For GeS (single layer), which biaxial strain in its plane brings the ionisation energy to 5.45 eV, within 0.03 eV? We calculate it with HSE06@PBE, using GPAW. We used structures already relaxed with PBE and did not relax them again. The available runs are at -3, -1.5, 0, +1.5 and +3 % only.

The first run, at +3 %, gives 5.65 eV. The first run used an end of the available range and gave a value above the target. Only settings on one side remain, so 0 % is run next. It gives 5.45 eV. This is close enough to 5.45 eV, within the tolerance. The search ends after two runs.